# Screening crystals that contain zirconium for a target Debye temperature

Question: which of 13 crystals that contain zirconium has a Debye temperature of 367 K, within 20 K? The Debye temperature is calculated for one candidate at a time with PET-OMAD-S+D3(BJ) in UPET 0.3.1.

Known volume per atom per candidate, taken from previous calculations:

| candidate | structure | volume per atom (Å³) |
|---|---|---|
| ZrSi5C6 | P31m | 10.969 |
| ZrHfPb2S6 | Pmc2_1 | 21.350 |
| Zr2SiN4 | I-42d | 12.202 |
| ZrHf3Si4Se4 | I4mm | 17.047 |
| ZrO2 | P4_2/nmc | 10.861 |
| ZrSi7C8 | Pm | 10.836 |
| ZrRhAs | half-Heusler | 17.813 |
| ZrHf3Pb4S12 | Pm | 21.331 |
| Zr3HfPb4S12 | Pm | 21.377 |
| ZrSiC2 | R3m | 12.941 |
| Zr3HfSi4Se4 | I4mm | 17.186 |
| ZrHfSi2Se2 | Imma | 17.114 |
| Zr3Si3N8 | C2 | 11.514 |

For crystals that contain zirconium, volume per atom and Debye temperature have mostly moved in opposite directions in earlier results: a larger volume per atom, a lower Debye temperature. Candidates are picked accordingly. Run 1: ZrHfPb2S6. Result 243 K. Since the value is below the target, ZrRhAs follows, with its smaller volume per atom of 17.813 Å³. It gives 356 K. This crystal is the one sought. Search complete.